We now ask which of 12 crystals of four elements has an effective electron mass of 0.237 mₑ, within 0.010 mₑ. The effective electron mass is calculated with PBEsol+D3 in GPAW, one candidate at a time. The crystal structures were not relaxed with the same method. That step had already been done with r2SCAN.

Before starting, it helps to recall the minimum direct gap of the candidates, known from earlier calculations:

```
candidate,minimum direct gap (eV)
BeCd4Te3Se2 (Cm),0.55
Be2AlCuS4 (I-42m),2.47
Ga8GeSnO16 (P-1),2.17
Be2InCuS4 (I-42m),1.52
Cs2AgSbCl6 (Fm-3m),2.26
Be2GaCuS4 (I-42m),2.32
ZnBeSn2As4 (I-4),0.36
Al3BAsP3 (Pmm2),0.78
MgZn3Te2Se2 (P3m1),0.40
ZnCdSeS (P3m1),0.67
Zn2PHO5 (P-1),3.44
AlAgSeS (I2_12_12_1),1.50
```

For crystals of four elements, earlier results suggest a simple trend: the minimum direct gap and the effective electron mass tend to rise together, so a larger minimum direct gap mostly means a larger effective electron mass. We let this trend guide the search. Our starting candidate is MgZn3Te2Se2. Its effective electron mass turns out to be 0.089 mₑ. The result is below the target. We therefore choose a candidate with a larger minimum direct gap, namely AlAgSeS at 1.50 eV, and obtain 0.172 mₑ. A linear estimate gives a minimum direct gap of about 2.36 eV. Among the remaining candidates, Be2GaCuS4 comes closest at 2.32 eV. It gives 0.421 mₑ. From a linear estimate based on the last two runs, the target should lie at a minimum direct gap near 1.71 eV. The closest candidate left is Be2InCuS4, with 1.52 eV. Its result is 0.241 mₑ. With 0.241 mₑ, Be2InCuS4 meets the target of 0.237 mₑ. In total, four runs were needed.